The isotropic strain at which C (Pm-3n) reaches a target volume per atom

This section describes how I searched for the isotropic strain at which the volume per atom of C (Pm-3n) equals 7.42 Å³ within 0.05 Å³, with calculations at the PBE level in the unnamed code. Only -0.36, -0.32, 0, +0.57 and +3.77 % can be used as settings.

The first run, at 0 %, gives 7.28 Å³. I found the value to be too low. As a stretched lattice has more volume per atom, the next setting to try was +3.77 %, and it gave 8.14 Å³. A straight line through the last two runs reaches the target at about +0.614 %. The nearest available setting is +0.57 %, which gives 7.41 Å³. This falls within the tolerance, which ends the search after three runs.